Biaxial strain in the (111) plane required for a target maximum zone-centre phonon frequency without LO shift in HgSe (zinc blende)

For HgSe (zinc blende), the biaxial strain in the (111) plane giving a maximum zone-centre phonon frequency without LO shift of 112.9 cm⁻¹, within 0.6 cm⁻¹, was sought. The runs used r2SCAN in the unnamed plane-wave code. Runs were available for -2.4, -1.2, 0, +1.2 and +2.4 %, and only for these.

Starting at 0 %, the calculation returned 115.3 cm⁻¹.

A second run was made at −1.2 %, because the value was too high and one run did not show the direction. This run gave 120.5 cm⁻¹.

The previous step led away from the target, so a run at +1.2 %, on the opposite side, followed, giving 112.5 cm⁻¹.

The result lay within the tolerance of the target, so no further runs were made.

Exactly 112.9 cm⁻¹ corresponded to about +1.03 %, by interpolation between the runs.